### Adjusting the pressure to set the minimum direct gap of Al3B5N8 (Pmm2)

In this section, the pressure was sought at which the minimum direct gap of Al3B5N8 (Pmm2) reached 3.589 eV to within 0.006 eV. The runs were made with LDA in SIESTA 5.4.2. The atomic positions and cells had been relaxed with rev-vdW-DF2 before the present calculations were made. Calculations could be performed at 0, 1.5, 3 and 6 GPa, and at these settings alone.

At 0 GPa, the first calculation yielded 3.551 eV. The opening run sat at the limit of the available settings and fell short of the target. With every remaining setting lying on one side, 3 GPa followed and gave 3.625 eV. By a linear estimate through the last two points, the target lay at about 1.5 GPa. At 1.5 GPa, the nearest setting that could be used, the result was 3.591 eV. This lay within the tolerance of the target, and the search ended there after three runs.

The complete record of runs, in the order in which they were made, is given in the following table.

```
pressure (GPa)  minimum direct gap (eV)
0                                 3.551
3                                 3.625
1.5                               3.591
```